Which of 11 crystals of space group R3 that contain oxygen has a volume per atom of 9.84 Å³, within 0.10 Å³? Candidates are calculated one after another with PBEsol in the unnamed code. Each candidate is listed below together with its known mean atomic mass.

```
candidate      mean atomic mass (u)
LuAlIn2O6                        53
Y2GaInO6                         46
FeRuBi2O6                        67
MgZnSi2O6                        24
PbSb2O6                          61
Ga3InO6                          42
Y2ScAlO6                         35
Ti2MnFeO6                        30
Li4TaNb2BiO12                    40
TiZn2SnO6                        39
TiZn2PbO6                        48
```

Among crystals of space group R3 that contain oxygen, a higher mean atomic mass has mostly been found together with a larger volume per atom in earlier calculations, and the search is guided accordingly. TiZn2PbO6 is calculated first, giving 11.19 Å³. The result is too high. TiZn2SnO6, whose mean atomic mass is lower at 39 u, follows and gives 10.84 Å³. Too high. A lower mean atomic mass is chosen next, that of Ti2MnFeO6 (30 u), which yields 10.13 Å³. A straight line through the last two results puts the target at a mean atomic mass of about 26 u. MgZnSi2O6 comes nearest among those left (24 u) and gives 8.92 Å³. No crystal meeting the target of 9.84 Å³ was found. The results and the search rule place the required mean atomic mass in the interval from 24 u to 30 u, and this interval is not reached by any candidate not yet computed. The result closest to it was that of Ti2MnFeO6, with 10.13 Å³.